The task is to identify, among 16 crystals that contain niobium, one with a density of 8.387 g/cm³ within 0.300 g/cm³. Calculations with r2SCAN in VASP are carried out for one candidate at a time.

The table below gives the known mean atomic mass for every candidate.

```
candidate	mean atomic mass (u)
TaNb2W3 (Amm2)	153.05
Nb2NiPt (P2/m)	109.90
KNb2BiO6 (I-42m)	52.99
TaNb5P6 (P-6)	69.28
Sr2NbBiO6 (I4/m)	57.31
ZrTi2Nb2N5 (R3m)	44.28
Ti2Nb3Si3 (P6_3/mcm)	57.34
TaNbVN3 (P3m1)	61.14
NbMo7 (C2/m)	95.57
NbNCl (Pmn2_1)	47.45
Lu2NbAlO7 (Cm)	52.89
TaNbBi2 (Cm)	172.95
ScNbO4 (I-4m2)	33.64
K2TaNbO6 (C2)	44.80
Nb3C2 (P4/mbm)	60.55
Zr4NbN5 (R-3m)	52.78
```

Earlier results for crystals that contain niobium show that those with a higher mean atomic mass mostly have a higher density, and this guides the choice of candidates.

The first candidate is Zr4NbN5, whose density comes out as 7.439 g/cm³.

Since the value falls short of the target, the next candidate was chosen with a higher mean atomic mass. This is Nb3C2, at 60.55 u, and the result was 8.295 g/cm³.

As this agrees with the target of 8.387 g/cm³, the crystal in question is the one sought, found after two runs.